At which share of Pd replaced by Au does the transverse speed of sound of Pd (fcc) come to 1.12 km/s, within 0.04 km/s? Calculations with PET-MAD-S 1.6 in UPET answer this. Runs are available only at the following settings: 0, 25, 50, 75 and 100 %.

The search starts at 25 %, which gives 1.67 km/s. Too high so far. To find out which way to move, a second run is done at 75 %, with a result of 1.30 km/s. A linear estimate from the last two runs points to about 99 %. The run is made at 100 %, the nearest available setting, and yields 1.10 km/s. This result is close enough to the target of 1.12 km/s, and the search stops after three runs.